### Searching crystals of space group R-3m for a target electronic permittivity

This protocol describes a search through 9 crystals of space group R-3m for an electronic permittivity of 3.527, within 0.100. The candidates are calculated one by one with the unnamed plane-wave code at the r2SCAN+D3(BJ)-ATM level. Earlier calculations already give the band gap for every candidate. These values are collected in the following table.

```
candidate,band gap (eV)
Ba3Nb2O8,5.29
GaCuO2,1.32
BaSrTe2,2.00
K5CuSb2,1.38
CdCl2,4.17
NaYO2,5.15
Ba2CuO2F,2.52
ScBN2,0.52
CaCl2,5.78
```

Earlier results for crystals of space group R-3m show that those with a larger band gap mostly have a lower electronic permittivity. This guides the choice of the next candidate.

1. Run 1: CdCl2, which gives 3.239.
2. We are below the target and go to a smaller band gap: the calculation for Ba2CuO2F, with a band gap of 2.52 eV, yields 3.520.

Hence this crystal is the one we set out to find, and the search ends.